The question is at what biaxial strain in the (001) plane the volume per atom of GaAlP2 (P-4m2) reaches 20.804 Å³, to within 0.030 Å³. It is answered by calculations with r2SCAN in VASP 6.6.1. For reference, the available settings are -1, 0, +1 and +2 %, and no others.

At 0 % the calculation returns 20.388 Å³. Because stretching a crystal usually gives it more volume, and the current value is too low, +1 % is the setting to try next. It gives 20.605 Å³. The last two runs, joined by a straight line, point to roughly +1.9 %. Running at +2 %, the nearest available, gives 20.809 Å³. That is within the tolerance of the target, so the search stops here after three runs.